## Finding the strain along [001] under uniaxial stress that gives YSc2GaN4 (C2/m) a chosen mean nearest-neighbour distance

The aim is to set the strain along [001] under uniaxial stress so that YSc2GaN4 (C2/m) reaches a mean nearest-neighbour distance of 2.1547 Å, to within 0.0030 Å. Calculations with MACE-MPA-0 in MACE 0.3.16 are used for this. Bear in mind that the runs are limited to -3.6, -2.4, -1.2 and 0 %.

Run one, at 0 %, returns 2.1718 Å. The result so far is too high. Physics gives a guide here: stretching a crystal usually moves its atoms apart. Following it, we choose -1.2 % and obtain 2.1528 Å. That is close enough to 2.1547 Å. The search stops after two runs.